We look for a crystal among 14 crystals of space group Cm whose formation energy is -1.03 eV/atom, to within 0.09 eV/atom. Each candidate is calculated in turn, using PBEsol in VASP 6.6.1.

Earlier calculations give the volume per atom for every candidate. The following table lists them.

| candidate | volume per atom (Å³) |
|---|---|
| MgMnTe2 | 31.4 |
| Y2TiSiO7 | 13.7 |
| Ga2InSb2As | 28.4 |
| Nb4AsP3 | 15.9 |
| Si8Sn3C | 21.0 |
| MgIn2As | 24.0 |
| TaNb4N5 | 10.6 |
| Mg3Hg3Se4S2 | 26.3 |
| Be6Te5S | 20.6 |
| YScN2 | 12.8 |
| Al6SbN5 | 13.5 |
| Al3GaSb3As | 27.5 |
| Nb2B2SO7 | 10.0 |
| AlB5As2P4 | 13.6 |

Earlier results for crystals of space group Cm show that those with a larger volume per atom mostly have a higher formation energy. This trend guides the choice of candidates. The calculation for MgIn2As comes first. It yields -0.14 eV/atom. The value is above the target. The next candidate needs a smaller volume per atom. Nb4AsP3 has 15.9 Å³ and gives -1.01 eV/atom. This matches the target of -1.03 eV/atom within the tolerance. It is the crystal that was sought.